We search 15 crystals that contain zinc for a mean nearest-neighbour distance of 2.42 Å, within 0.03 Å. Each candidate is calculated in turn with PET-OMAD-S in UPET 0.3.1. The known mean atomic mass of the candidates is as follows.

| candidate | mean atomic mass (u) |
|---|---|
| ZnCd2N2 (I4/mmm) | 64 |
| ZnGeAs2 (P-4m2) | 72 |
| ZnCdO2 (P-4m2) | 52 |
| Zn3SnTe4 (P4/mmm) | 103 |
| ZnSb (Pbca) | 94 |
| Zn6Te4SeS (P-4m2) | 84 |
| MgZn5As4 (P-42m) | 65 |
| Na2MgZnAs2 (P-4m2) | 48 |
| Mg2Zn3S5 (R3m) | 41 |
| Zn2Cd2HgS5 (Cm) | 72 |
| Zn2Hg4Te3Se2S (Pm) | 125 |
| CaZn2SbN (Pmmm) | 61 |
| MgZnAu6 (P4/mmm) | 159 |
| ZnPbTe2 (P-4m2) | 132 |
| HfZn3 (Cu3Au type) | 94 |

The choice follows a trend seen in earlier results for crystals that contain zinc. Those with a higher mean atomic mass mostly have a larger mean nearest-neighbour distance.

We start with ZnSb. The calculated mean nearest-neighbour distance is 2.64 Å.

The result is too high. We turn to a lower mean atomic mass and choose ZnCd2N2 (64 u). It yields 2.06 Å.

A linear estimate from the last two results points to a mean atomic mass near 83 u. The closest remaining candidate is Zn6Te4SeS (84 u). Its result is 2.52 Å.

The value exceeds the target. A lower mean atomic mass is called for. ZnGeAs2 has 72 u and gives 2.43 Å.

This crystal meets the target of 2.42 Å. No more candidates need testing.